We determine the biaxial strain in the (0001) plane at which CuCl (wurtzite) attains a minimum direct gap of 0.58 eV to within 0.01 eV, using PBEsol in FLEUR. Only the settings -3, -1.5, 0, +1.5 and +3 % are admissible for the calculations.

Starting from 0 %, the calculation gives 0.60 eV. Too high, but a single point leaves the direction open, so a second run follows at −1.5 %. It yields 0.65 eV. Since the value moved away from the target, the search turns to +3 %, which returns 0.54 eV. Linear estimation from the two latest runs gives about +1.4 %. The nearest available setting is +1.5 %, which returns 0.57 eV. The search is complete after four runs, since this value matches the target within the tolerance.

For reference, each run is listed below in order of execution.

| strain (%) | minimum direct gap (eV) |
|---|---|
| 0 | 0.60 |
| −1.5 | 0.65 |
| 3 | 0.54 |
| 1.5 | 0.57 |